The question considered here is which biaxial strain in the (0001) plane brings the mean nearest-neighbour distance of GaIn3Te2S2 (P3m1) to 2.647 Å, to within 0.001 Å. It is answered by calculations in UPET with PET-MAD-S 1.6+D3(BJ). Runs were possible at -0.75, 0, +0.75 and +1.5 % only, and the discussion below is confined to these settings.

At 0 %, the initial calculation yields a value of 2.638 Å. At +1.5 %, the calculation gives 2.651 Å. This setting was selected because the preceding value was too low and because stretching a crystal usually moves its atoms apart. A linear estimate based on the last two runs places the target near +1.04 %. The closest setting that can be used is +0.75 %, and there the result is 2.645 Å. Although the target of 2.647 Å falls between the results obtained for +0.75 % and +1.5 %, which are neighbouring settings, neither result lies within the tolerance. Of the two, +0.75 % comes closest, giving 2.645 Å. A straight line drawn between the two results would meet the target at roughly +1.00 %.